## Finding the biaxial strain in its plane at which Pt3Te2Se2S2 (single layer) reaches a wanted ionisation energy

Here I determine the biaxial strain in its plane at which Pt3Te2Se2S2 (single layer) reaches an ionisation energy of 5.232 eV, within 0.020 eV, by calculation with PBEsol in CP2K. Runs are only possible at -1, 0, +1 and +2 %.

The first run, at 0 %, gives 5.010 eV. The result falls short of the target. I do not yet know the direction, so I try +2 % next, giving 5.239 eV. The result lies within the tolerance, and I end the search.